We search 11 crystals that contain gold for a formation energy of 0.1358 eV/atom, with a tolerance of 0.0300 eV/atom, calculating one candidate at a time with r2SCAN in the unnamed code. The table below lists the mean atomic mass of each candidate, which is already known.

```
candidate	structure	mean atomic mass (u)
Al2AgAuS4	I-4	61
Al2Ga2CoAu	R-3m	75
Al3Au5	Cmmm	133
Cu2Au4Pd3Sb3	P3m1	133
AlAuS2	P3m1	72
Au2PdSn	P-6m2	155
VAu3	P4/mmm	160
In5Au6Bi	R32	164
InAu2PdSb	P3m1	147
FeAu7	Im-3m	179
HfZnAu2S4	I-42m	96
```

Previous work on crystals that contain gold shows that a higher mean atomic mass mostly comes with a higher formation energy, which gives us a sensible order in which to try the candidates.

Our first candidate, Al2AgAuS4, gives -0.8341 eV/atom. This is too low, so the next candidate should have a higher mean atomic mass: In5Au6Bi, with 164 u. It gives -0.2425 eV/atom. Since the value is too low, we try FeAu7, whose mean atomic mass is higher at 179 u. The result is 0.1184 eV/atom. As this falls within the tolerance, the search ends with this crystal, after three runs in total.